Calculations with PBE, run in ABINIT 10.8.3, are used to find the pressure that brings the mean nearest-neighbour distance of TaVO5 (I4mm) to 1.778 Å, allowing 0.002 Å either way. The calculations can only be run at a fixed set of settings, however: 0, 4, 8 and 12 GPa.

We begin at 0 GPa, which yields 1.809 Å. Because pressure usually brings the atoms closer together, a value that is too high points towards 4 GPa. Running that setting yields 1.792 Å.

On a straight line through the last two points, the target falls at about 7.3 GPa. The closest setting we can use is 8 GPa, and it yields 1.777 Å. Close enough to the target of 1.778 Å, that result ends the search.

For reference, all the runs are gathered in the table that follows, in the order they were made.

| pressure (GPa) | mean nearest-neighbour distance (Å) |
|---|---|
| 0 | 1.809 |
| 4 | 1.792 |
| 8 | 1.777 |